## Finding the biaxial strain in the (111) plane that gives PbS (rock salt) a chosen in-plane stress

Our aim is an in-plane stress of 1.63 GPa for PbS (rock salt), within 0.20 GPa, by choosing the biaxial strain in the (111) plane. We find the right setting through PBEsol calculations done with VASP. Calculations can be run only at the settings -2, -1, +1 and +2 %.

At +1 %, the first calculation yields 0.82 GPa.
We know that more stretching needs more tensile stress. With the current value too low, this points to +2 % as the next setting, and the run there gives 1.54 GPa.
With this, the target of 1.63 GPa is met within the tolerance, and we stop.